Calculations with GFN1-xTB in tblite are used to find a suitable biaxial strain in its plane for Mo3Se5S (single layer). The target is a minimum direct gap of 1.42 eV. The tolerance is 0.02 eV. The available settings are limited to -0.75, 0, +0.75 and +1.5 %.

The search starts at +1.5 %. The result is 1.08 eV. An extreme setting was used first. Its result is too low. This leaves the settings on one side only. The workflow selects 0 % from them and obtains 1.31 eV. A linear estimate from the last two runs puts the target near -0.72 %. The closest setting that can be used is -0.75 %. It gives 1.41 eV. The result is close enough to the target. The search finishes after three runs.

The table below lists all runs described above, in the order in which they were made.

```
strain (%)	minimum direct gap (eV)
1.5	1.08
0	1.31
-0.75	1.41
```